Here we search 11 crystals that contain bismuth for a formation energy of -0.39 eV/atom, allowing 0.07 eV/atom either way. Every calculation is a PBE+D3(BJ) run in the unnamed code, made for one candidate before moving on.

Earlier calculations have provided the mean nearest-neighbour distance for every candidate. These are collected in the following table.

<table>
<tr><th>candidate</th><th>structure</th><th>mean nearest-neighbour distance (Å)</th></tr>
<tr><td>Bi3Te2S</td><td>P-3m1</td><td>2.99</td></tr>
<tr><td>Bi4Se5S</td><td>Pm</td><td>2.86</td></tr>
<tr><td>Bi3SbTe3Se3</td><td>R3m</td><td>2.98</td></tr>
<tr><td>Bi4S3O3</td><td>C2</td><td>2.37</td></tr>
<tr><td>Sc2Bi2AsCl</td><td>P3m1</td><td>2.89</td></tr>
<tr><td>TiBiO3</td><td>R-3</td><td>2.00</td></tr>
<tr><td>Al2BiBr</td><td>Cm</td><td>2.61</td></tr>
<tr><td>BiSbSe3</td><td>R3m</td><td>2.86</td></tr>
<tr><td>CaBiS2F</td><td>P4/nmm</td><td>2.51</td></tr>
<tr><td>VBiSe4</td><td>P2_1/m</td><td>2.36</td></tr>
<tr><td>BiSb3Te4Se2</td><td>Cm</td><td>2.99</td></tr>
</table>

For crystals that contain bismuth, earlier results indicate that the formation energy is mostly higher where the mean nearest-neighbour distance is larger. We let this steer the search.

1. We begin with TiBiO3, and its formation energy is found to be -2.10 eV/atom.
2. Too low, so a larger mean nearest-neighbour distance is wanted. We take Bi4Se5S (2.86 Å), which yields -0.41 eV/atom.

This is the crystal that meets the target of -0.39 eV/atom, and we stop after two runs.